Searching crystals that contain hafnium for a wanted formation energy

I looked for a crystal among 13 crystals that contain hafnium whose formation energy is −1.028 eV/atom, allowing 0.070 eV/atom either way, using SevenNet-l3i5+D3(BJ) in SevenNet on one candidate at a time.

Earlier calculations give the following volume per atom for the candidates:

```
candidate	structure	volume per atom (Å³)
BaSr2Hf4PbO12	P4/mmm	14.2
Zr3HfS8	R-3m	22.3
BaSrHfTiO6	Pmm2	13.5
ZrHfPb2O6	P4mm	14.6
HfSnSeS3	P3m1	22.9
Ba3HfTi2O9	Amm2	13.7
ZrHfTiSnO8	P2	13.6
NaCaHfNbO6	F-43m	13.2
Y2HfTiO7	Imma	12.4
HfSi2GeO8	I-4m2	10.2
HfSi3O8	C2	17.3
ZrHfO4	P2_1/c	12.9
ZrHfSiGeO8	I-4m2	11.4
```

In earlier results for crystals that contain hafnium, the volume per atom and the formation energy mostly rise together, with a larger volume per atom usually meaning a higher formation energy. This guides my choice. Starting with Zr3HfS8, I obtain a formation energy of −1.639 eV/atom. Too low, so I move to a larger volume per atom and pick HfSnSeS3 (22.9 Å³). The result is −1.027 eV/atom. That matches the target of −1.028 eV/atom, so the search ends here after two runs.